## Tuning the density of states near the Fermi level of MnNi (P4/mmm) by thickness of a film with (110) faces

The aim of this series is to determine at which thickness of a film with (110) faces the density of states near the Fermi level of MnNi (P4/mmm) reaches 0.65 states/eV per atom, within 0.01 states/eV per atom. Calculations with PBE in GPAW are used to answer this. The runs are restricted to 6.1, 8.2, 10.2 and 12.3 Å, and no other settings are available.

The initial run was made at 10.2 Å and produced 0.68 states/eV per atom. The value exceeds the target, but from one run it cannot be told which way to go. A second calculation at 12.3 Å was carried out for this reason and yielded 0.65 states/eV per atom. The search is therefore complete, having required two runs in total.